Of 9 crystals of two elements, the one whose volume per atom equals 13.720 Å³ to within 0.100 Å³ is to be identified. Calculations are done singly, with EAM using LAMMPS 22 Jul 2025. The mean atomic mass is already known for every candidate and is listed below.

```
candidate           mean atomic mass (u)
NiMo (CsCl type)                      77
NiAg3 (P-6m2)                         96
AgAu3 (C2/m)                         175
TaW6 (Fmmm)                          183
FeNi3 (Pmmm)                          58
TiAg3 (Cu3Au type)                    93
AlAg3 (I4/mmm)                        88
TaAu7 (Im-3m)                        195
W5Mo (Cmmm)                          169
```

In earlier work on crystals of two elements, crystals with a higher mean atomic mass have mostly shown a larger volume per atom. The next candidate is chosen with this in mind.

First, NiAg3 was calculated, giving 15.898 Å³. As the value is too high, the search moved to a lower mean atomic mass, choosing FeNi3 (58 u). The calculation gave 11.071 Å³. Drawing a straight line through the previous two results pointed to a mean atomic mass of about 79 u. Among those left, NiMo (77 u) was closest. Its result was 13.747 Å³. This identifies the crystal in question, and no further candidates were examined.